The task is to find, among 15 crystals of space group Cm, a crystal whose mean nearest-neighbour distance is 2.438 Å to within 0.020 Å. The mean nearest-neighbour distance is computed with MACE-MPA-0 in MACE, one crystal after another. Below is the mean atomic mass of each candidate, known before the search starts.

| candidate | mean atomic mass (u) |
|---|---|
| Al5Ni2CuPtIr | 70.31 |
| AlGa5N6 | 38.30 |
| Zn4Se3S | 66.31 |
| MgHg5O6 | 93.60 |
| AlGa3AsN3 | 44.14 |
| Y2GeSnO7 | 43.74 |
| ScGaO3 | 32.54 |
| Al3InSbAs3 | 67.79 |
| Zr2Hf4P5C | 88.61 |
| ZrCu | 77.39 |
| Zn2SO | 44.70 |
| Al4Co3 | 40.68 |
| Co3NiRuSi10 | 41.16 |
| YScAlInN4 | 41.46 |
| Ga4InSb2As3 | 86.20 |

Previous results for crystals of space group Cm indicate that the mean nearest-neighbour distance is mostly larger when the mean atomic mass is higher. That helps us choose among the candidates. The first candidate is Al3InSbAs3, and its mean nearest-neighbour distance comes out as 2.524 Å. The value exceeds the target, so Zn4Se3S, with a lower mean atomic mass of 66.31 u, comes next and gives 2.429 Å. So this is the crystal we were looking for.